# Steering the minimum direct gap of WMoO6 (single layer) with the biaxial strain in its plane

The minimum direct gap of WMoO6 (single layer) should come to 2.387 eV, within 0.020 eV. The question is which biaxial strain in its plane achieves this, and LDA calculations in GPAW settle it. These calculations start from structures relaxed with r2SCAN. Runs were possible at a fixed set of values, namely -1, 0, +1 and +2 %.

We start at 0 %. The result is 2.219 eV. Too low, then. One point alone does not reveal the direction, so the next run is at -1 %. It returns 2.080 eV. The last two runs define a straight line. It hits the target at roughly +1.2 %. At +1 %, the nearest setting, the value is 2.376 eV. That is within the tolerance, so the search ends here.